The task is to find the share of Se replaced by S at which SnSe2 (single layer) has a band gap of 0.838 eV, within 0.040 eV. Calculations with PBE+D3(BJ) in GPAW provide the answer. The crystal structures were relaxed with PBEsol before these calculations. For this task, you pick your runs from 0, 16.7, 50, 83.3 and 100 % and from nothing else.

You start at 100 % and obtain 1.645 eV. The first value is too high, and the setting behind it already lies at the edge of the range. The remaining candidates all lie on one side, and 50 % comes next. It yields 1.178 eV. A linear estimate from the last two runs points to about 14 %. You take the closest setting, 16.7 %, and get 0.935 eV. A straight line through the last two runs reaches the target at about 3 %. The nearest available setting is 0 %, which gives 0.836 eV. The value is within the tolerance, and the search ends after four runs.